Search over 15 crystals that contain tellurium for a density of 6.672 g/cm³, within 0.200 g/cm³. Method: PET-OMat-S. Program: UPET 0.3.1. One candidate per run. The mean atomic mass of each candidate is already known:

<table>
<tr><th>candidate</th><th>structure</th><th>mean atomic mass (u)</th></tr>
<tr><td>Ni5Te8</td><td>C2/m</td><td>101.1</td></tr>
<tr><td>CsKTe3</td><td>Cmc2_1</td><td>111.0</td></tr>
<tr><td>Hg3PbTe4</td><td>Pm-3m</td><td>164.9</td></tr>
<tr><td>Mg3Hg3Te5Se</td><td>P3m1</td><td>116.0</td></tr>
<tr><td>Cd2Sn2TeS3</td><td>Pmmm</td><td>85.8</td></tr>
<tr><td>MgZnTe2</td><td>Pmc2_1</td><td>86.2</td></tr>
<tr><td>Cd4TeSeS2</td><td>Pm</td><td>90.0</td></tr>
<tr><td>Co2Pd2Te2SeS</td><td>P3m1</td><td>87.1</td></tr>
<tr><td>Li2AlGaTeSe3</td><td>P1</td><td>59.4</td></tr>
<tr><td>HgPbTeS</td><td>P3m1</td><td>141.9</td></tr>
<tr><td>Cd5Te2Se2S</td><td>Cm</td><td>100.7</td></tr>
<tr><td>MgMnTeSe</td><td>Cm</td><td>71.5</td></tr>
<tr><td>CdPb4Te4Se</td><td>R3m</td><td>153.1</td></tr>
<tr><td>HgPb2Te2Se</td><td>I4mm</td><td>158.2</td></tr>
<tr><td>PtGe2Te2Se</td><td>Imm2</td><td>112.4</td></tr>
</table>

For crystals that contain tellurium, mean atomic mass and density mostly rise together: a higher mean atomic mass, a higher density. This guides which candidate comes next. The first candidate is MgZnTe2. Its density is 4.462 g/cm³. This is too low. The next candidate is HgPbTeS, whose mean atomic mass is higher, at 141.9 u. It gives 6.571 g/cm³. This is the one that was looked for, with the target of 6.672 g/cm³ met.